The biaxial strain in its plane at which TiSnS4 (single layer) has an electron affinity of 6.208 eV (tolerance 0.004 eV) is determined from a series of HSE06 calculations with VASP 6.6.1. Structures: relaxed with PBE prior to the calculations reported here. Calculations are available only at -2, -1, 0, +1 and +2 %.

An initial calculation at +1 % gives 6.197 eV. Too low, and with a single point the direction is undetermined. A second run at 0 % yields 6.171 eV. Since the result moved away from the target, the search turns to the other side, +2 %, giving 6.215 eV. No setting meets the tolerance. The neighbouring settings +1 % and +2 % bracket the target 6.208 eV, but neither result is close enough. The closest is +2 %, with 6.215 eV. Linear interpolation between the two results reaches the target at about +1.6 %.

All runs described above are listed below in the order in which they were carried out.

| strain (%) | electron affinity (eV) |
|---|---|
| 1 | 6.197 |
| 0 | 6.171 |
| 2 | 6.215 |